## Search over biaxial strain in the (001) plane for a given strain normal to the plane of Si3Ge2SnN8 (Pm)

For Si3Ge2SnN8 (Pm), the biaxial strain in the (001) plane is varied until the strain normal to the plane is within 0.200 % of -0.882 %. The runs use MACE-MPA-0 in MACE 0.3.16. No runs can be made at settings other than -2.4, -1.2, +1.2 and +2.4 %.

Starting at -2.4 %, the result is 1.720 %.

The value so far is too high. Since a crystal that is stretched in a plane usually gets thinner across it, the next setting is -1.2 %, which gives 0.875 %.

A straight line through the last two runs reaches the target at about +1.3 %. The nearest available setting is +1.2 %, which gives -0.910 %.

This meets the target within the tolerance. The search ends after three runs.